## A target maximum atomic spin moment among crystals of space group Fdd2

Which of 13 crystals of space group Fdd2 has a maximum atomic spin moment of 2.9 μB, within 0.1 μB? Candidates are calculated one at a time with PBE+U in VASP 6.6.1.

Previous calculations give these volumes per atom for the candidates.

| candidate | volume per atom (Å³) |
|---|---|
| Na2CoSn2O6 | 16.8 |
| V2CdN2O10 | 10.2 |
| Co2S2O9 | 12.6 |
| CaCrOF4 | 14.8 |
| NaCr3F10 | 13.8 |
| Na2CoGe2O6 | 14.5 |
| Rb2NiC2O6 | 16.5 |
| V3AgF10 | 14.8 |
| MnAg2Ge2O6 | 15.8 |
| Rb2KCo2O4 | 17.0 |
| Mn3PbSO8 | 13.4 |
| SrV2As2O10 | 13.0 |
| Cr2Te2O9 | 13.7 |

Guiding the choice: in earlier results for crystals of space group Fdd2, those with a larger volume per atom mostly had a larger maximum atomic spin moment. Starting with Rb2NiC2O6, the result is 1.8 μB. The result lies below the target, so the search moves to a larger volume per atom. Rb2KCo2O4, at 17.0 Å³, gives 2.9 μB. This is the crystal we were looking for, so the search stops here.